We ask at which strain along [0001] under uniaxial stress the volume per atom of In8AsP7 (R3) reaches 23.72 Å³, within 0.01 Å³, and answer this with calculations using GFN1-xTB in tblite 0.8.0. We restrict the runs to -3.6, -2.4, -1.2 and 0 %, and no intermediate settings are computed.

The search starts at 0 %, where the result is 23.80 Å³. The search now has a value that is too high. Because stretching a crystal usually gives it more volume, it turns to -2.4 %, and this run produces 23.65 Å³.

A straight line through the last two runs reaches the target at about -1.3 %. The nearest available setting is -1.2 %, and it gives 23.72 Å³. This is within the tolerance of the target value, so the search ends.